### Fe3NiP4 (Pm): finding the strain along [100] under uniaxial stress that gives the wanted density

The task: find the strain along [100] under uniaxial stress at which Fe3NiP4 (Pm) has a density of 6.477 g/cm³, within 0.009 g/cm³. We use PET-OMAD-S in UPET 0.3.1 for each run. Pick from -1.5, 0, +1.5 and +3 %. Those are the only settings we can run.

The first run, at 0 %, gives 6.505 g/cm³. The last value was too high. Since stretching a crystal usually lowers its density, the right move is toward +1.5 %. The result there is 6.461 g/cm³. So no setting hits the target. The target, 6.477 g/cm³, falls between the results for 0 % and +1.5 %, two neighbouring settings, but both miss by more than the tolerance. The best we have is +1.5 %, which gives 6.461 g/cm³. A straight line between the two results would reach the target near +1.0 %.